## Bi2TeO6 (Cmce): finding the biaxial strain in the (100) plane that gives the wanted volume per atom

Here we look for a biaxial strain in the (100) plane that brings the volume per atom of Bi2TeO6 (Cmce) to 13.396 Å³. The tolerance is 0.030 Å³. The runs use r2SCAN in VASP. Pick from -3, -2, -1 and 0 %. Those are the only settings we can run.

Our first setting is −3 %. It gives 12.881 Å³. The last value was too low. Since stretching a crystal usually gives it more volume, the right move is toward −1 %. The result there is 13.230 Å³. A straight line through the last two runs reaches the target at about 0.0 %. The nearest available setting is 0 %. It gives 13.407 Å³. That is within the tolerance, so the search stops here.